The aim was to find which of 10 films that contain cadmium had a work function of 4.106 eV, within 0.030 eV. The work function was calculated for one candidate at a time with PBE in VASP. Each candidate's mean nearest-neighbour distance, known from previous calculations, is shown in the table below.

| candidate | crystal structure | film | mean nearest-neighbour distance (Å) |
|---|---|---|---|
| Mg2Cd(001) | Cmcm | 10.1 Å | 3.08 |
| Sc3Cd(0001) | P6_3/mmc | 10.4 Å | 3.13 |
| Mg3Cd(0001) | – | 10 Å, Cd at the surface | 3.14 |
| Mg5CdO6(100) | C2/m | 4.6 Å | 2.04 |
| InCd3(10-10) | R-3m | 3.9 Å | 3.06 |
| LiCdFe2As2(100) | – | 8 Å, Cd at the surface | 2.48 |
| CdNiSb4(001) | P2_1/c | 13.3 Å | 2.67 |
| Mg3ScCd2(110) | – | 8 Å, Sc at the surface | 3.00 |
| SrAlCdSi2(11-20) | P3m1 | 4.3 Å | 2.65 |
| HfCdAu2Sn2(11-20) | R3m | 6.9 Å | 2.81 |

The candidates were ordered using earlier results for films that contain cadmium: in those, a larger mean nearest-neighbour distance mostly meant a smaller work function. The search began with Mg3ScCd2(110), which gave 3.425 eV. Too low, so the search moved to a smaller mean nearest-neighbour distance, choosing LiCdFe2As2(100) at 2.48 Å. It gave 4.361 eV. A straight line through the last two results put the target at a mean nearest-neighbour distance of about 2.62 Å. Of the candidates left, SrAlCdSi2(11-20) came nearest, at 2.65 Å, and gave 4.089 eV. This one fell within the tolerance and was taken as the result of the search for 4.106 eV.